This report covers a search among 12 crystals that contain iron for a mean nearest-neighbour distance of 1.96 Å within 0.02 Å. Each candidate is calculated separately with PBEsol in VASP. The mean atomic mass is already known for all candidates and is listed as follows.

```
candidate     structure  mean atomic mass (u)
FePt3              R-3m                160.27
LiFeO2         I4_1/amd                 23.70
Fe3CoNiPt            Pm                 80.04
Cr4FeRu3N2       I4/mmm                 59.51
AlFe2       cubic Laves                 46.22
FePd2Rh         Heusler                 92.90
Ti2FeSeO3            Cm                 39.79
Nd2FeCoO6        P4/mmm                 49.93
Fe2Ni3Pt3          Pmmm                109.13
FeNiAs4            R-3m                 69.04
Fe4SbAs3S4           P1                 58.18
MnFe               R-3m                 55.39
```

Guiding rule, from earlier results for crystals that contain iron: the mean atomic mass and the mean nearest-neighbour distance mostly rise together, so a higher mean atomic mass points to a larger mean nearest-neighbour distance. Starting with Nd2FeCoO6, the calculated mean nearest-neighbour distance is 2.02 Å. The value exceeds the target. Next is AlFe2, which has a lower mean atomic mass (46.22 u). Result: 2.46 Å. The value for AlFe2 went the wrong way, which shows that mean atomic mass is not all that counts. The search proceeds. Since the result is above target, LiFeO2 is chosen for its lower mean atomic mass of 23.70 u. It gives 1.95 Å. The value agrees with 1.96 Å within tolerance, which identifies this crystal as the one being searched for.